Tuning the lattice parameter a of InP (wurtzite) by share of In replaced by Al

Which share of In replaced by Al gives InP (wurtzite) a lattice parameter a of 4.151 Å? The tolerance is 0.010 Å. Runs with PET-OMAD-S in UPET 0.3.1 settle this. Each run must use one of the settings 0, 16.7, 50, 83.3 and 100 %.

At 83.3 % the result is 3.907 Å.

This is too low. One run does not show which way to go. A second run at 50 % gives 4.001 Å.

The trend is right but incomplete. The run at 16.7 %, further along, gives 4.099 Å.

More of the same change is needed. At 0 % the value is 4.151 Å.

The result matches the target of 4.151 Å within the tolerance. The search stops after four runs.